**Searching crystals that contain aluminium for a wanted minimum direct gap**

Here the candidates are 15 crystals that contain aluminium, and the target is a minimum direct gap of 0.589 eV within 0.100 eV. We compute it with optB88-vdW in CP2K for one crystal at a time. For each candidate we already have the mean atomic mass, which is shown here.

\begin{tabular}{lrr}
\hline
candidate & structure & mean atomic mass (u) \\
\hline
AlSb & zinc blende & 74.37 \\
AlB4N5 & R3m & 14.03 \\
Y2AlN3 & Immm & 41.14 \\
AlCd2AgSe4 & I-42m & 84.44 \\
AlBN2 & P-4m2 & 16.45 \\
Al2SbAs & R3m & 62.66 \\
AlB3As2N2 & Pmm2 & 29.66 \\
AlInP2 & P-4m2 & 50.94 \\
AlAuO2 & P6\_3/mmc & 63.99 \\
NbAlTe4 & I222 & 105.05 \\
GaAlN2 & P4/mmm & 31.18 \\
Al7Sb2P5 & R3m & 41.95 \\
Al3BAs2P2 & P3m1 & 37.94 \\
Li2Al2SeS3 & C2 & 30.37 \\
AlIn2N3 & Immm & 49.77 \\
\hline
\end{tabular}

Earlier results for crystals that contain aluminium show that those with a higher mean atomic mass mostly have a smaller minimum direct gap. We use this to decide which candidate to try next.

The first candidate is AlCd2AgSe4, and its minimum direct gap comes out as 0.698 eV. That is too high, so the next candidate has a higher mean atomic mass: NbAlTe4, with 105.05 u. It gives 0.572 eV. That makes it the crystal we set out to find.